Determination of the pressure at which ZrRu (CsCl type) attains a specified mean nearest-neighbour distance

At what pressure does the mean nearest-neighbour distance of ZrRu (CsCl type) reach 2.7888 Å, within 0.0020 Å? Calculations with r2SCAN in VASP are used to answer this. Results can be obtained at 0, 2, 4 and 8 GPa and at no other setting.

The first calculation, at 0 GPa, yields 2.8242 Å. Given that pressure usually brings the atoms closer together, a value that is too high points towards 2 GPa. The run at that setting gives 2.8145 Å. A straight line through the last two runs reaches the target at about 7.3 GPa. The nearest available setting, 8 GPa, gives 2.7881 Å. This falls within the tolerance of the target, so the search ends.

The runs described above are listed below in the order in which they were carried out.

| pressure (GPa) | mean nearest-neighbour distance (Å) |
|---|---|
| 0 | 2.8242 |
| 2 | 2.8145 |
| 8 | 2.7881 |